Which of 9 films with (010) faces has an ionisation energy of 7.567 eV, within 0.080 eV? To answer this, I calculated the ionisation energy of one candidate after another with PBE in CP2K. The structures used here are those obtained from an earlier relaxation with PBEsol. Each candidate's band gap was already available from earlier calculations. I list them here.

| candidate | crystal structure | film | band gap (eV) |
|---|---|---|---|
| SiGe3Sn2(010) | Cm | 8.4 Å, H-capped | 1.035 |
| KY2AgO4(010) | C2/m | 8.6 Å | 2.491 |
| AlBN2(010) | Cm | 6.7 Å | 2.087 |
| Cd5HgTe3Se3(010) | Cm | 20.0 Å | 0.619 |
| TaVCdO6(010) | Cm | 3.7 Å | 2.671 |
| Ge2SiN4(010) | P2_1/m | 6.1 Å | 1.363 |
| Ag2GeS3(010) | Cmc2_1 | 3.5 Å | 1.533 |
| SrCaSn(010) | Pnma | 10.3 Å | 0.265 |
| AlGaB2N4(010) | Cm | 5.7 Å | 2.543 |

To choose among the candidates, I relied on earlier results for films with (010) faces: in these, the ionisation energy is mostly higher where the band gap is larger.

Starting with Ag2GeS3(010), I obtain 5.413 eV. To raise the result, I turned to TaVCdO6(010), which has a larger band gap of 2.671 eV. Its result is 7.514 eV. The search therefore ends here, with this crystal as the one sought.